Calculations with r2SCAN (VASP) are used to find the pressure that brings the density of SnGeSiC (Cm) to 5.452 g/cm³, within 0.080 g/cm³. Calculations are available only at the following settings: 0, 5, 10 and 20 GPa.

The first run, at 0 GPa, gives 5.239 g/cm³. The current value is too low. Since pressure raises the density, the next run uses 5 GPa and gives 5.624 g/cm³. Neither 0 GPa nor 5 GPa, two neighbouring settings whose results enclose the target of 5.452 g/cm³, comes within the tolerance. 5 GPa is closest, with 5.624 g/cm³. By linear interpolation, the target would be reached at about 2.8 GPa.